## Search over biaxial strain in the (001) plane for a target in-plane stress of GaCuTe2 (I-42d)

This section finds the biaxial strain in the (001) plane giving GaCuTe2 (I-42d) an in-plane stress of −0.534 GPa, within 0.100 GPa, using PBE calculations in VASP. The permitted settings are -1.6, -0.8, +0.8 and +1.6 %. No other values can be requested.

Starting value: 0.500 GPa at +0.8 %. Value so far: too high. Physically, more stretching needs more tensile stress. The search therefore moves to −0.8 %, with the result −0.571 GPa. The result matches −0.534 GPa within the tolerance. The search ends after two runs. The interpolated setting for exactly −0.534 GPa is about −0.745 %.